Which of the 10 crystals of space group Fmm2 has a band gap within 0.1 eV of 2.1 eV? I calculated the candidates in turn with rev-vdW-DF2, using Quantum ESPRESSO. Earlier calculations provide the formation energy for every candidate, as shown in the following table.

```
candidate  formation energy (eV/atom)
B8PN7                          −0.926
BN                             −1.363
Sn8SeS7                        −0.572
AlB2As3                         0.432
B2SbN3                         −0.187
AlB2P3                          0.120
B8SbN7                         −0.423
AlB2Sb3                         0.787
B8AsN7                         −0.761
Pb8SeS7                        −0.616
```

For crystals of space group Fmm2, previous results indicate that the formation energy and the band gap tend to move in opposite directions: where the formation energy is higher, the band gap is mostly smaller. This informs the order of candidates. For the first candidate, AlB2Sb3, the band gap comes out as 0.0 eV. The value is too low. Moving to a lower formation energy, the next candidate was B8SbN7, with −0.423 eV/atom, and it gave 0.7 eV. That is too low, so the next candidate should have a lower formation energy: BN, at −1.363 eV/atom. It gave 3.4 eV. A linear estimate from the last two results points to a formation energy near −0.910 eV/atom. The closest remaining candidate is B8PN7, at −0.926 eV/atom, which gives 2.1 eV. With this result, the crystal sought has been found, after four runs.